Task: find the pressure at which the volume per atom of P (Pm-3m) reaches 13.445 Å³, within 0.080 Å³. Calculations with r2SCAN+D3(BJ) in the unnamed code answer this. Runs are possible only at 0, 2.5, 5 and 10 GPa.

Starting at 10 GPa yields 13.201 Å³. So far the result is too low, and pressure lowers the volume per atom. That points to 5 GPa, which gives 13.599 Å³. With 5 GPa and 10 GPa adjacent and the target of 13.445 Å³ between their results, the search can go no further. Each misses the tolerance. The closer one is 5 GPa, giving 13.599 Å³. A line through both results meets the target at about 6.9 GPa.